The task is to find, among 12 crystals of space group I4/mmm, one with a Debye temperature of 358.19 K ± 9.00 K. The candidates are calculated one after another with HSE06 in the unnamed plane-wave code. Earlier calculations give the following values of volume per atom for the candidates.

| candidate | volume per atom (Å³) |
|---|---|
| NbAl5Ir2 | 14.840 |
| WGe2 | 14.941 |
| ZrCo2Si2 | 13.111 |
| WSi2 | 13.361 |
| Pt3Re | 14.756 |
| V2Ga | 13.624 |
| Ti3C2N | 9.731 |
| V2In | 15.720 |
| Cr2Al | 12.201 |
| NbGe2 | 16.070 |
| Al4Co2AgRu | 12.744 |
| Mn2Al | 11.166 |

For crystals of space group I4/mmm, earlier results suggest that a larger volume per atom usually comes with a lower Debye temperature, so the choice follows that trend.

The search begins with Mn2Al, and the result is 675.78 K.

Since the value exceeds the target, we turn to a crystal with a larger volume per atom, Pt3Re (14.756 Å³). Its result is 363.56 K.

This crystal is the one sought, and the search ends.